Which of 10 films that contain gallium has an ionisation energy of 5.13 eV, within 0.03 eV? The search answers this by calculating one candidate at a time with PBE in VASP.

The table shows the band gap for each candidate. These values were obtained in earlier calculations.

| candidate | crystal structure | film | band gap (eV) |
|---|---|---|---|
| AlGa3SbAs3(11-20) | P3m1 | 8.3 Å | 1.14 |
| Ga3AsP2(110) | – | 12 Å, As at the surface | 1.08 |
| AlGaO3(100) | – | 12 Å, Al at the surface | 2.96 |
| Ga2SbAs(010) | Pmc2_1 | 7.3 Å | 0.38 |
| Al2GaP3(100) | I-4m2 | 7.8 Å | 1.38 |
| Al2Ga2AsN3(010) | Cm | 6.8 Å | 1.33 |
| Ga2AsN(11-20) | R3m | 3.6 Å | 1.88 |
| Ga3SbAsP(010) | Cm | 6.2 Å | 0.29 |
| GaInAsN(11-20) | R3m | 7.6 Å | 0.50 |
| GaSb(001) | Pa-3 | 3.8 Å | 1.29 |

Within films that contain gallium, the ionisation energy is mostly higher where the band gap is larger. This rule from earlier results directs the search.

1. The first run is for Ga2SbAs(010). It gives 4.46 eV.
2. Too low a value calls for a larger band gap. The next candidate is GaSb(001), at 1.29 eV. The result is 5.15 eV.

This value is close enough to the target. No further crystal is checked.